Finding the biaxial strain in the (0001) plane that gives TaNbN2 (P-3m1) its desired strain normal to the plane

Calculations with PET-OMAD-S, performed in UPET, are used to locate the biaxial strain in the (0001) plane at which TaNbN2 (P-3m1) has a strain normal to the plane of -1.8 %, within 0.2 %. Calculations are available only at the following settings: -2.4, -1.2, +1.2 and +2.4 %.

Starting at +1.2 % gives a value of -0.9 %. It is well established that a crystal that is stretched in a plane usually gets thinner across it. As the current result was too high, the setting +2.4 % was the sensible next choice, and it returned -1.7 %. With this result inside the tolerance, the search is complete after two runs.